The Drude plasma energy of Zr2Ni (I4/mcm) is to be brought to 3.5 eV, with a tolerance of 0.1 eV, by varying the pressure. All values are obtained from r2SCAN calculations in the unnamed plane-wave code. Only a limited set of settings is available for the calculations, namely 0, 1.5, 3 and 6 GPa.

At 0 GPa, the calculation yields 3.1 eV. The value from the first run, made at a limiting setting, is too low. The search is thus confined to one side, and 3 GPa is tried next, giving 3.3 eV.

Drawing a straight line through the two most recent results places the target at about 6.0 GPa. The calculation is carried out at 6 GPa, the setting closest to this, giving 3.5 eV. This is within the tolerance, and the search is ended.